## Hf3Ti2Ga3 (P6_3/mcm): setting the mean nearest-neighbour distance by biaxial strain in the (0001) plane

The question is which biaxial strain in the (0001) plane brings the mean nearest-neighbour distance of Hf3Ti2Ga3 (P6_3/mcm) to 2.7630 Å, within 0.0020 Å. Calculations with PET-OMat-S in UPET 0.3.1 answer it. The available settings are -1.6, -0.8, 0, +0.8 and +1.6 %. No others can be run.

Run one is at 0 %. It gives 2.7411 Å.

So far the result is too low. Since stretching a crystal usually moves its atoms apart, the next setting is +1.6 %. It gave 2.7625 Å. This matches the target within the tolerance. The search ends here.